# Search over share of Ti replaced by Hf for a chosen mean nearest-neighbour distance of TiN (rock salt)

For TiN (rock salt), the share of Ti replaced by Hf that gives a mean nearest-neighbour distance of 2.1245 Å, within 0.0070 Å, is sought with SevenNet-l3i5 calculations in SevenNet. Available settings for runs: 0, 25, 50, 75 and 100 %, and none in between.

A first calculation at 50 % yields 2.2010 Å.

The value exceeds the target, and the right direction is not yet clear. At 75 %, the result is 2.2405 Å.

The last two runs, joined by a straight line, point to about 2 %. 0 % is the closest available and gives 2.1255 Å.

The result lies within tolerance, and the search is complete after three runs.